Candidate by candidate, PBEsol calculations in VASP 6.6.1 test 11 films with (10-10) faces for an electron affinity within 0.050 eV of 4.404 eV. From earlier calculations, the band gap of each candidate is known. The values are as follows.

```
candidate       crystal structure                    film  band gap (eV)
Ga3As2P(10-10)             P6_3mc                  10.2 Å           0.94
Zn3Te2O(10-10)                  –  11 Å, O at the surface           0.62
AlAgO2(10-10)            P6_3/mmc                  10.0 Å           1.19
ZnS(10-10)               wurtzite                   6.6 Å           2.38
BaZnO2(10-10)              P3_121                   6.8 Å           1.92
Mg3Se2S(10-10)              P-3m1                  13.1 Å           0.70
HgSe(10-10)              wurtzite                   7.5 Å           0.54
LiSbTe2(10-10)              P-3m1                  11.1 Å           0.74
LiGaS2(10-10)               P-3m1                  15.3 Å           1.32
InAs(10-10)              wurtzite                   7.4 Å           0.81
Al4As3P(10-10)                  –  14 Å, P at the surface           1.50
```

Earlier results for films with (10-10) faces show that those with a larger band gap mostly have a smaller electron affinity. This trend guides the choice of candidates.

We begin with Ga3As2P(10-10), which gives 3.982 eV. The result falls short. The next candidate, HgSe(10-10), has a smaller band gap of 0.54 eV and yields 4.751 eV. Since the value lies above the target, we choose InAs(10-10) for its larger band gap, 0.81 eV. Its result is 4.109 eV. A linear estimate places the target at a band gap of about 0.69 eV. The candidate nearest to that is Mg3Se2S(10-10), at 0.70 eV, and it gives 3.668 eV. Here the rule of thumb fails: Mg3Se2S(10-10) lands further from the target, and the band gap proves only a rough guide. The search continues. Since the value lies below the target, we choose Zn3Te2O(10-10) for its smaller band gap, 0.62 eV. Its result is 4.437 eV. With that, the search finds its crystal and ends.